The question here is which of 13 crystals of space group P4/mmm has a Fermi velocity of 7.2 ×10⁵ m/s, within 0.2 ×10⁵ m/s, where the Fermi velocity is calculated with revPBE in Elk one candidate at a time. Structure relaxation was done separately with PBEsol before the calculations shown here. For guidance, the table below gives the known mean atomic mass of each candidate.

| candidate | mean atomic mass (u) |
|---|---|
| Zr2CO | 53 |
| Nb2CuRu | 88 |
| TiNbAsC | 57 |
| Al2NiCu | 44 |
| Zr2CN | 52 |
| TaAl | 104 |
| TiNbPC | 46 |
| TiNbCN | 42 |
| Ti2CuRu | 65 |
| NiPt | 127 |
| Zr2BC | 51 |
| HgRu2Si | 108 |
| Zr2PC | 56 |

The choice is guided by a pattern seen in earlier results for crystals of space group P4/mmm: a higher mean atomic mass mostly comes with a lower Fermi velocity.

Starting with Zr2CN, the Fermi velocity is 8.1 ×10⁵ m/s. Because the result is too high, we choose Ti2CuRu next, whose mean atomic mass of 65 u is higher. Its value is 2.7 ×10⁵ m/s. The linear estimate from the last two results is a mean atomic mass of about 54 u, so we take Zr2CO, whose mean atomic mass of 53 u is nearest among those left. It gives 7.5 ×10⁵ m/s. Fitting a straight line through the two most recent results gives a mean atomic mass of about 54 u, and the nearest remaining candidate, Zr2PC at 56 u, yields 7.1 ×10⁵ m/s. This crystal meets the tolerance, and the search closes after four runs.